The mean nearest-neighbour distance of Ba3Ti3O8 (C2/m) is to be brought to 2.1506 Å, within 0.0004 Å. The required strain along [100] under uniaxial stress is found by runs with PBE, done in VASP. Calculations can be carried out at -2, -1, 0, +1 and +2 %, and at no other settings.

A first run at 0 % gives 2.1528 Å. The present value is too high. The side to search is set by a known relation: stretching a crystal usually moves its atoms apart. Accordingly -2 % is used. It yields 2.1454 Å.

By a linear estimate, about -0.6 % is needed. This is rounded to -1 %. There, 2.1504 Å is obtained. The tolerance is met, so no further runs are needed.